Exercise: adjusting the shear strain ε_xy to set the energy above the undeformed crystal of C (diamond)

For C (diamond), which shear strain ε_xy gives an energy above the undeformed crystal of 5.1 meV/atom, to within 0.8 meV/atom? Calculations with PBE, run in the unnamed plane-wave code, will tell us. The runs are restricted to +0.29, +0.57, +0.86, +1.14, +1.43, +1.71 and +2 %, and no other settings can be used.

Starting at +1.43 %, we obtain 8.1 meV/atom. The value so far is too high. Since the energy rises as the crystal is deformed further, the next setting should be +1.14 %, which gives 5.2 meV/atom. As this falls within the tolerance, we stop the search, having made two runs in total.